## A screen of crystals of space group Imm2 for a chosen mean nearest-neighbour distance

The search covers 12 crystals of space group Imm2. Target: a mean nearest-neighbour distance of 2.427 Å, within 0.030 Å. Each run is one PET-OMAD-S calculation in UPET for one candidate.

Each candidate has a known mean atomic mass, as follows:

```
candidate   mean atomic mass (u)
TaNbP2                      84.0
AlGaTlP3                    65.7
Al2Ga3As5                   63.8
Si2GeSn3N8                  42.6
BaCaGa4O8                   41.7
Al2Ga3P5                    41.8
In3As2N                     84.7
GaIn4N5                     59.9
Al2Ga3Sb5                   87.2
NbBiAs2I2                  117.6
Pd3PtSiGe3                  95.0
Al2InAs3                    65.6
```

Earlier results for crystals of space group Imm2 give a useful rule. A higher mean atomic mass mostly comes with a larger mean nearest-neighbour distance. So the mean atomic mass guides the choice.

We start with NbBiAs2I2. The result is 2.725 Å. This is too high. So the next crystal should have a lower mean atomic mass. We take Al2Ga3Sb5, with mean atomic mass 87.2 u. It gives 2.649 Å. Too high. We move to a lower mean atomic mass and pick AlGaTlP3, whose mean atomic mass is 65.7 u. This gives 2.407 Å. So this is the crystal we were looking for.